### Search over strain along a shortest lattice vector under uniaxial stress for a specified minimum direct gap of In6Se5S (single layer)

This entry records a search for the strain along a shortest lattice vector under uniaxial stress at which In6Se5S (single layer) has a minimum direct gap of 1.65 eV, to within 0.01 eV. All runs use PBEsol in the unnamed code. Calculations could be carried out only at the following settings: -2, -1, 0, +1 and +2 %.

Starting at -1 %, the calculation yielded 1.82 eV. The value exceeds the target, and one run alone does not indicate the direction. A second run at -2 % gave 1.88 eV. A straight line through the last two runs reaches the target at about +1.8 %. The nearest available setting, +2 %, gave 1.63 eV. The runs at -1 % and +2 % fall on either side of the target. The next calculation, at +1 %, gave 1.69 eV. No available setting gives a result within the tolerance. The two settings on either side of the target of 1.65 eV are +1 % and +2 %, and the closer of them is +2 %, which gave 1.63 eV. Linear interpolation between their results indicates a setting of about +1.7 %.